Among 9 crystals of space group R3m that contain sulfur, one with a minimum direct gap of 0.953 eV (within 0.050 eV) is sought. Candidates are calculated one after the other with LDA in CP2K.

Values of volume per atom known from earlier calculations are listed below for each candidate:

| candidate | volume per atom (Å³) |
|---|---|
| SbAsTe2S | 26.398 |
| Cd5Te4S | 31.610 |
| As2Te2S | 23.828 |
| Ga4TeSe2S | 24.160 |
| ZnS | 18.708 |
| Al4TeSe2S | 24.554 |
| MgPbSeS | 22.356 |
| Bi2Sb2Te3S3 | 27.734 |
| In4TeSe2S | 28.744 |

Since earlier results for crystals of space group R3m that contain sulfur show that a smaller minimum direct gap is mostly found together with a larger volume per atom, the candidates were chosen accordingly.

Bi2Sb2Te3S3 was calculated first and gives 0.362 eV. This is too low, so a crystal with a smaller volume per atom is taken next: Ga4TeSe2S, with a volume per atom of 24.160 Å³. It gives 0.551 eV. Too low a value is obtained, so the search moves to a smaller volume per atom. MgPbSeS, at 22.356 Å³, gives 0.940 eV. This crystal is thus the one that was sought, found after three runs.